**Tuning the lattice parameter c of SiO2 (P6_322) by share of Si replaced by Sn**

At which share of Si replaced by Sn does the lattice parameter c of SiO2 (P6_322) come to 10.31 Å, within 0.09 Å? We answer this with r2SCAN-L calculations in VASP. Calculations are available only at 0, 25, 50, 75 and 100 %.

A first run at 75 % returns 9.92 Å. The result lies below the target. To establish the direction, a second run at 50 % is needed, and it gives 9.39 Å. From the last two runs, a linear estimate puts the target at about 93 %. The closest available setting is 100 %, which gives 10.35 Å. The result meets the target of 10.31 Å within the tolerance, ending the search after three runs.